For HfGeO4 (Cmmm), a band gap of 1.564 eV is wanted, within 0.007 eV. The biaxial strain in the (001) plane that gives it is found from PBEsol calculations in Quantum ESPRESSO 7.5. The runs are limited to 0, +1, +2 and +3 %.

First, 0 % is tried. It gives 1.612 eV. Too high a value was returned by the first run. That run had been made at an extreme setting. For this reason the remaining candidates all lie on one side, and +2 % is taken next. The result is 1.542 eV.

By a linear estimate, about +1.4 % is needed. This is rounded to +1 %. There, 1.576 eV is obtained. The target of 1.564 eV is bracketed by +1 % and +2 %. These settings are neighbours, so nothing lies between them. Neither result is within the tolerance. +1 % gives the closest value, 1.576 eV. The estimate from a straight line between the two is about +1.4 %.